The search covers 13 crystals that contain lead for a volume per atom of 13.53 Å³, within 0.70 Å³. Each candidate is run separately with SevenNet-0 in SevenNet 0.13.0.

The mean atomic mass of each candidate is already known:

```
candidate   structure  mean atomic mass (u)
PbB2C2         I4/mcm                    51
SiGe2Pb          P3m1                    95
BaCa2PbO       P4/mmm                    88
HfTiPb2O6        P4mm                    74
PbTeO3         P2_1/m                    77
CdRh2GePb2       Fmm2                   134
PbZrO3           Amm2                    69
BaZrHfPbO6       P4mm                    71
ZrTiPb2O6       Fm-3m                    65
InPbAsSe          R3m                   119
La4InSnPb4       P4/m                   162
LaFe2Pb2       I4/mmm                   133
Lu3PbS4         Pm-3m                   108
```

Earlier results for crystals that contain lead show that a higher mean atomic mass mostly goes with a larger volume per atom, which guides the choice.

1. Lu3PbS4 comes first. Its volume per atom is 21.53 Å³.
2. To come down, the next choice is BaZrHfPbO6, whose mean atomic mass of 71 u is lower. It gives 14.97 Å³.
3. Linear estimate: a mean atomic mass of about 63 u. Nearest remaining candidate ZrTiPb2O6 (65 u), result 13.65 Å³.

The result meets the target of 13.53 Å³, which ends the search with this crystal.